This study addressed the thickness of a film with (11-20) faces required for a minimum direct gap of 2.92 eV in CsGeBr3 (R3m), within 0.04 eV. The minimum direct gap was calculated with PBE using GPAW. Only the settings 4, 8, 12 and 16 Å were available for the calculations.

At 12 Å, the initial run resulted in 2.24 eV. The first value was too low. To find the direction of change, a run at 16 Å was added, yielding 2.04 eV.

The last step went in the wrong direction, so the next run was made on the other side, at 8 Å. It gave 2.58 eV. Continuing in the same direction beyond the last setting, a run at 4 Å gave 2.94 eV. With this value within the tolerance, the search ended.